For InSbTe3 (single layer), the biaxial strain in its plane giving a mean nearest-neighbour distance of 2.9690 Å within 0.0010 Å is sought through PBEsol calculations in Quantum ESPRESSO 7.5. The accessible settings are limited to 0, +0.8, +1.6 and +3.2 %.

A first calculation at 0 % returns 2.9581 Å. Because stretching a crystal usually moves its atoms apart, a result that is too low points to +0.8 % as the next setting. This run gives 2.9655 Å. Still short of the target after a step in the right direction, the search continues at +3.2 %, yielding 2.9857 Å. The target lies between the results at +0.8 % and +3.2 %, so +1.6 % is tried next. It gives 2.9723 Å. Between the adjacent settings +0.8 % and +1.6 %, the results enclose the target of 2.9690 Å. Neither lies within the tolerance, however. The best available setting is +1.6 %, giving 2.9723 Å. A linear estimate puts the target at roughly +1.21 %.